## Tuning the strain normal to the plane of Na2MnCoAs2 (P-4m2) by biaxial strain in the (110) plane

Goal: the biaxial strain in the (110) plane at which the strain normal to the plane of Na2MnCoAs2 (P-4m2) reaches -0.63 %, within 0.07 %. Calculations use MACE-MPA-0 in MACE 0.3.16. The available settings are -1.6, -0.8, +0.8 and +1.6 %. No others can be run.

At -0.8 %, the first calculation gives 0.34 %. The value so far is too high. It is known that a crystal that is stretched in a plane usually gets thinner across it. So the next setting is +0.8 %. It gives -0.31 %. The last two points on a straight line give about +1.59 % for the target. The run goes to +1.6 %, the nearest option, and gives -0.60 %. This lies within the tolerance. The search ends.